The task is to bring the minimum direct gap of H2C7S6 (P-1) to 0.676 eV, within 0.030 eV, by changing the pressure. Each run is a PBEsol+D3(BJ) calculation in VASP. Before these calculations, all structures had been relaxed with r2SCAN+D3(BJ). The available settings are 0, 2, 4 and 6 GPa. Runs at any other setting are not possible.

The first run, at 0 GPa, gives 0.979 eV. We started at an extreme setting. The value there is too high. This leaves settings on one side only. Next comes 2 GPa, with a result of 0.731 eV.

This is closer, but still short of the target. The next run is at 6 GPa, further on. The result is 0.513 eV. The target lies between the results at 2 GPa and 6 GPa. So we try 4 GPa, which lies between them. It gives 0.598 eV. No setting meets the target. The target of 0.676 eV lies between the results for 2 GPa and 4 GPa, which are neighbours. Neither result is within the tolerance. The closest is 2 GPa, with 0.731 eV. A straight line between the two results reaches 0.676 eV at about 2.8 GPa.